The search covers 14 crystals of space group C2/c, looking for a maximum zone-centre phonon frequency without LO shift of 1064 cm⁻¹ within 30 cm⁻¹, and each candidate is calculated individually with MACE-MPA-0 in MACE.

Below are the candidates together with their mean atomic mass, which is known already.

```
candidate	mean atomic mass (u)
LaNbSe4	91.3
NaMgAlS3	28.4
HfSi2O6	36.7
ScGaO3	32.5
TaNbH2O6	37.2
LaNbS4	60.0
TaP4	61.0
RbBiO2	81.6
Pb2TeS5	87.8
NaMgAlSe3	51.9
Co2Ir	103.4
CaAg2O2	57.6
Ti3CN2	30.6
CuAg2O3	54.5
```

Earlier results for crystals of space group C2/c show that those with a higher mean atomic mass mostly have a lower maximum zone-centre phonon frequency without LO shift, which helps guide the choice of the next candidate. The first candidate is Pb2TeS5, and its maximum zone-centre phonon frequency without LO shift comes out at 256 cm⁻¹. The result is too low, so a crystal whose mean atomic mass is lower comes next. That is LaNbS4 (60.0 u), which gives 383 cm⁻¹. Being too low, this calls for a candidate with a mean atomic mass that is lower. HfSi2O6, at 36.7 u, gives 1045 cm⁻¹. This is the crystal we were looking for, so the search stops here.